### Search for a target Young's modulus among crystals of space group I-4m2 that contain carbon

The aim is to identify, among 13 crystals of space group I-4m2 that contain carbon, a crystal whose Young's modulus is 244.7 GPa to within 10.0 GPa. Candidates are calculated one after another with PET-OMAD-S using UPET.

The table below lists, for each candidate, the formation energy obtained in earlier calculations.

```
candidate   formation energy (eV/atom)
ZrZnAgC2                          0.52
ZrTa3Si4C8                        0.10
TiTa2NbC4                        -0.78
VWC                              -0.21
GeSn3C2                           0.67
TiNbCN                           -1.23
Si2Ge2SnC                         0.36
Si9C                              0.14
TiWC                             -0.41
TaSi2C3                           0.02
Hf4CN2                           -1.45
HfTaNb2C4                        -0.76
W2Si3C5                           0.17
```

The choice of candidate is guided by earlier results for crystals of space group I-4m2 that contain carbon: where the formation energy is higher, the Young's modulus is mostly lower. The first candidate is ZrZnAgC2, with a Young's modulus of 44.9 GPa. Since the result is below target, TiWC is chosen for its lower formation energy of -0.41 eV/atom. It gives 235.2 GPa. The search therefore ends with this crystal, having required two runs in total.